### Controlling the density of BiSbTe2Se (R3m) through the strain along [0001] under uniaxial stress

Calculations with PBE+D3(BJ) in Quantum ESPRESSO 7.5 were used to establish the strain along [0001] under uniaxial stress at which BiSbTe2Se (R3m) attained a density of 7.27 g/cm³, with a tolerance of 0.01 g/cm³. The grid of settings comprised -2.4, -1.2, 0, +1.2 and +2.4 % only.

The search began at 0 %, where the value was 7.23 g/cm³.

The result was too low. It is known that stretching a crystal usually lowers its density. The search therefore moved to -1.2 %, and this run gave 7.27 g/cm³.

The value was within the tolerance, and the search was complete after two runs.